## Exercise: screening films with (10-10) faces that contain magnesium by work function

Among 12 films with (10-10) faces that contain magnesium, one with a work function of 3.14 eV, within 0.08 eV, is to be found. Candidates are calculated one by one with PBEsol in VASP.

Earlier calculations give the mean nearest-neighbour distance of each candidate, listed in the table below.

```
candidate          crystal structure                     film  mean nearest-neighbour distance (Å)
MgCdO2(10-10)                   R-3m                    4.5 Å                                2.007
MgAl2AgAu2(10-10)              P-3m1                    7.8 Å                                2.610
YMg2(10-10)                 P6_3/mmc                   15.6 Å                                3.100
SrMg2(10-10)                P6_3/mmc                   11.1 Å                                3.292
Mg(10-10)                        hcp                    5.5 Å                                3.090
Mg2Pb(10-10)               CdI2 type                   14.7 Å                                3.076
MgAgPtSi(10-10)                    –   7 Å, Ag at the surface                                2.516
MgCdPtSi(10-10)                    –   7 Å, Cd at the surface                                2.563
CaYMg4(10-10)                      –   11 Å, Y at the surface                                3.168
MgPdO2(10-10)                   R-3m                    5.3 Å                                1.947
CaMg2(10-10)                       –  11 Å, Ca at the surface                                3.206
Mg2Zn3CdO6(10-10)                  –  10 Å, Cd at the surface                                2.059
```

Earlier calculations on films with (10-10) faces that contain magnesium show that the work function mostly decreases as the mean nearest-neighbour distance increases. This rule, which we apply only to films with (10-10) faces that contain magnesium, guides the choice.

For the first candidate, Mg2Pb(10-10), we obtain a work function of 3.75 eV.

Since the value is too high, we look for a larger mean nearest-neighbour distance. SrMg2(10-10), at 3.292 Å, gives 2.81 eV.

A straight line through the last two results puts the target at a mean nearest-neighbour distance of about 3.216 Å. Of the remaining crystals, CaMg2(10-10) comes nearest (3.206 Å), and it gives 3.15 eV.

The result fits the target of 3.14 eV, so this is the crystal we wanted. In all, the search took three runs.